Control of lattice parameter a in SnO2 (rutile) by pressure

Calculations with revPBE+D3 in SIESTA are used to find the pressure that brings the lattice parameter a of SnO2 (rutile) to 4.7997 Å within 0.0060 Å. Only the following settings can be evaluated: 0, 4, 8 and 12 GPa.

An initial run is made at 0 GPa and gives 4.8480 Å.
At this stage the result is too high. It is known that pressure usually shortens the lattice parameters. The search therefore moves to 8 GPa, where the value is 4.7603 Å.
A linear estimate from the last two runs places the target near 4.4 GPa. The run is therefore made at 4 GPa, the closest available setting, and gives 4.8016 Å.
This meets the tolerance, and the search is complete after three runs.